**Matching a wanted Young's modulus among crystals with the rock-salt structure**

Using PW91 in VASP 6.6.1, I searched 10 crystals with the rock-salt structure for a Young's modulus of 392.33 GPa, within 10.00 GPa, one calculation at a time.

I started from earlier calculations, which provide the mean nearest-neighbour distance of every candidate, as listed below.

```
candidate  mean nearest-neighbour distance (Å)
GeS                                     2.7205
AlN                                     2.0343
InN                                     2.3543
ZrN                                     2.2992
SiC                                     2.0305
HfN                                     2.2691
NbN                                     2.2288
VN                                      2.0631
GeSe                                    2.8345
ScN                                     2.2577
```

Earlier results offer a useful hint for crystals with the rock-salt structure. Those with a larger mean nearest-neighbour distance mostly have a lower Young's modulus, so I chose with that in mind.

First up is AlN, with a Young's modulus of 503.72 GPa.

That is too high, so next comes a crystal with a larger mean nearest-neighbour distance: HfN, with 2.2691 Å. It gives 391.13 GPa.

With this, the search is over: this crystal is the one I was after.